Searching crystals of space group C2 for a wanted transverse speed of sound

Our task is to find, among 12 crystals of space group C2, a crystal whose transverse speed of sound is 1.542 km/s, within 0.100 km/s. We use PET-OMat-S in UPET 0.3.1 and calculate one candidate after another. We already have the mean atomic mass for all candidates, as listed here:

| candidate | mean atomic mass (u) |
|---|---|
| Cd2Cu3AgSn2Se8 | 87.03 |
| ZrTi2TaSi6Ge2 | 56.81 |
| AgAu2Pt3 | 181.17 |
| Zr2HfTiSi4Ge4 | 67.64 |
| Ta4As3P | 122.44 |
| ZrTi2VSi6Ge2 | 45.97 |
| ZrTi2NbSi6Ge2 | 49.47 |
| Al3Cu2Ag | 52.65 |
| InTlCu2Se2S2 | 83.54 |
| CdAg2SiSe2S2 | 72.29 |
| Al2GaIn5Te8 | 107.41 |
| Al3In5Te8 | 104.74 |

Earlier results for crystals of space group C2 show that those with a higher mean atomic mass mostly have a lower transverse speed of sound. We use this to guide our choice.

For Al3Cu2Ag, the first one we try, the transverse speed of sound is 2.203 km/s.

To bring the value down, we go to a crystal with a higher mean atomic mass: CdAg2SiSe2S2, at 72.29 u. This gives 1.788 km/s.

Following a straight line through the two latest results, we want a mean atomic mass near 83.93 u. InTlCu2Se2S2, with 83.54 u, is the closest one left. It gives 1.888 km/s.

This time the rule of thumb did not work: the result for InTlCu2Se2S2 moved away from the target. Other things besides the mean atomic mass matter, and the search goes on. We are above the target, which points to a higher mean atomic mass. The next candidate is Al3In5Te8, with a mean atomic mass of 104.74 u, and it gives 1.526 km/s.

This crystal matches the target of 1.542 km/s, so we are done after four runs.